### Candidates among crystals that contain iron for a chosen density of states near the Fermi level

Which of 11 crystals that contain iron has a density of states near the Fermi level of 0.469 states/eV per atom, to within 0.020 states/eV per atom? Each candidate is calculated in turn with PBE in PySCF. All structures used here had previously been relaxed with PBEsol. The mean atomic mass of each candidate is already known and is listed below.

```json
[
  {"candidate": "FeCoPd2", "structure": "Heusler", "mean atomic mass (u)": 81.9},
  {"candidate": "Fe3Sn", "structure": "P6_3/mmc", "mean atomic mass (u)": 71.6},
  {"candidate": "Fe4Si3Sn", "structure": "R3", "mean atomic mass (u)": 53.3},
  {"candidate": "TiTaFe2", "structure": "Heusler", "mean atomic mass (u)": 85.1},
  {"candidate": "TaFe2W", "structure": "Heusler", "mean atomic mass (u)": 119.1},
  {"candidate": "Fe2Pd3Pt3", "structure": "P4mm", "mean atomic mass (u)": 127.0},
  {"candidate": "LaLuFe4", "structure": "F-43m", "mean atomic mass (u)": 89.5},
  {"candidate": "TbLuFe4", "structure": "F-43m", "mean atomic mass (u)": 92.9},
  {"candidate": "Fe2Ni3Pt3", "structure": "P4mm", "mean atomic mass (u)": 109.1},
  {"candidate": "SrFeSiO2", "structure": "P4/mmm", "mean atomic mass (u)": 40.7},
  {"candidate": "La2AlFeO6", "structure": "P4/mmm", "mean atomic mass (u)": 45.7}
]
```

Earlier results for crystals that contain iron show that those with a higher mean atomic mass mostly have a higher density of states near the Fermi level, which guides the choice of candidate.

The first candidate is FeCoPd2, with a density of states near the Fermi level of 1.259 states/eV per atom.

As the result is too high, the search moves to a lower mean atomic mass, choosing SrFeSiO2 (40.7 u). This gives 0.481 states/eV per atom.

This is the crystal that matches 0.469 states/eV per atom, so the search finishes here.